Which of 10 crystals that contain niobium has a formation energy of -1.96 eV/atom within 0.10 eV/atom? Candidates are calculated one at a time with PBE in SIESTA.

For each candidate, volume per atom is already available from earlier calculations:

| candidate | volume per atom (Å³) |
|---|---|
| NaNbSO2 (P4/mmm) | 15.7 |
| TiTaNb2Re4 (P2_1/m) | 16.1 |
| TaNb3N4 (Cmmm) | 10.9 |
| TiTa2NbSi8 (Pmm2) | 15.0 |
| NbAg7 (Im-3m) | 18.0 |
| NbVO4 (Pc) | 11.2 |
| NbRu (Cmmm) | 16.0 |
| Sr2NbInN4 (C2/m) | 14.6 |
| TaNbAg2O6 (R-3) | 12.5 |
| Zr2NbO6 (Immm) | 11.0 |

The choice of candidate follows a trend seen in earlier results for crystals that contain niobium. There, a larger volume per atom mostly comes with a higher formation energy.

Candidate 1: TiTaNb2Re4. Result: -0.23 eV/atom. Since the value exceeds the target, TaNbAg2O6 is chosen next for its smaller volume per atom of 12.5 Å³. Result: -1.99 eV/atom. This is the crystal sought, and the search ends.